The aim is to find the pressure at which the lattice parameter a of Mg2Zn5O7 (R3m) reaches 3.20 Å, within 0.01 Å. Calculations with PBEsol in Quantum ESPRESSO are used to answer this. Calculations are available only at the settings 0, 4, 8, 12 and 16 GPa.

The initial run is made at 0 GPa and gives 3.22 Å. It is established that pressure usually shortens the lattice parameters. Since the value so far is too high, the search moved to 4 GPa, where the calculation gave 3.20 Å. The run at 4 GPa gives 3.20 Å, which is close enough to 3.20 Å. The search ends after two runs.